Using revPBE in Quantum ESPRESSO, we went through 16 crystals of three elements one candidate at a time, looking for one with an effective electron mass of 0.677 mₑ, within 0.020 mₑ. All structures were taken from an earlier relaxation with PBE. The following table collects the band gap for each candidate, as obtained in earlier calculations.

| candidate | structure | band gap (eV) |
|---|---|---|
| ScInN2 | R-3m | 1.91 |
| SnSiO4 | C2 | 3.05 |
| ScGaN2 | R-3m | 1.51 |
| Cu2PbO2 | I4_1/amd | 0.72 |
| Mn2CdO4 | Fddd | 0.94 |
| Na3Li3P2 | P3m1 | 1.17 |
| MgAl2O4 | R3m | 4.53 |
| TaHO2 | P4/mmm | 1.45 |
| Zn2TeSe | P3m1 | 0.55 |
| Y2ZnO4 | R3m | 2.44 |
| ZnSiN2 | P3m1 | 0.65 |
| AlInO3 | I4/mcm | 0.85 |
| Na3Li3As2 | P3m1 | 0.73 |
| LuGa3O6 | Cm | 2.53 |
| Na3Li3Sb2 | P3m1 | 0.98 |
| Sr2I2O | Cmmm | 2.68 |

Earlier results for crystals of three elements show that those with a larger band gap mostly have a larger effective electron mass, and we use this to guide the choice among them.

Calculating Na3Li3P2 first, we find an effective electron mass of 0.173 mₑ. This is too low, so we turn to a crystal with a larger band gap: SnSiO4, whose band gap is 3.05 eV. It gives 0.674 mₑ. This meets the target of 0.677 mₑ within the tolerance, so the search ends with this crystal.